Locating a target Fermi velocity within crystals that contain gallium

The question is which of 12 crystals that contain gallium has a Fermi velocity equal to 3.406 ×10⁵ m/s to within 0.300 ×10⁵ m/s. Candidates are calculated one after another with WC, using FLEUR. Structures used in these calculations had been relaxed with PBE. Known values of mean atomic mass for all candidates:

```
candidate,mean atomic mass (u)
GaNi2Ru (Heusler),72.0
GaIn (I-4m2),92.3
GaSe (NiAs type),74.3
MnGa (P4/mmm),62.3
LiGaTeS (P3m1),59.1
ScGa (CsCl type),57.3
Mg2GaPt (F-43m),78.4
LuGa3 (Cu3Au type),96.0
Li2LaGa (Heusler),55.6
GaCdGeH (P3m1),63.9
GaFe2Co (Heusler),60.1
MnGaNi2 (Heusler),60.5
```

Selection rule, valid for crystals that contain gallium: a higher mean atomic mass mostly indicates a higher Fermi velocity, according to earlier results.

1. For MnGaNi2, the first crystal calculated, the Fermi velocity comes out as 4.161 ×10⁵ m/s.
2. Since the value exceeds the target, the search moves to a lower mean atomic mass. ScGa, at 57.3 u, gives 4.043 ×10⁵ m/s.
3. The value is too high. Li2LaGa, with its lower mean atomic mass of 55.6 u, is calculated next and yields 3.555 ×10⁵ m/s.

This crystal meets the criterion, which concludes the search.